Tuning the formation energy of ZnGa4CdO8 (F-43m) by share of Ga replaced by Al

We want the share of Ga replaced by Al at which ZnGa4CdO8 (F-43m) has a formation energy of -1.8740 eV/atom, with a tolerance of 0.0400 eV/atom. Each run is a MACE-MPA-0 calculation in MACE 0.3.16. The available settings are 0, 25, 50, 75 and 100 %. Values between them cannot be run.

The first setting tried is 50 %, which gives -2.2538 eV/atom. This is too low. One run does not show which direction to go, so a second run is made at 25 %. It gives -2.0528 eV/atom.

A linear estimate from the last two runs puts the target near 3 %. We use the closest available setting, 0 %. It gives -1.8547 eV/atom. This result is within the tolerance, and the search ends after three runs.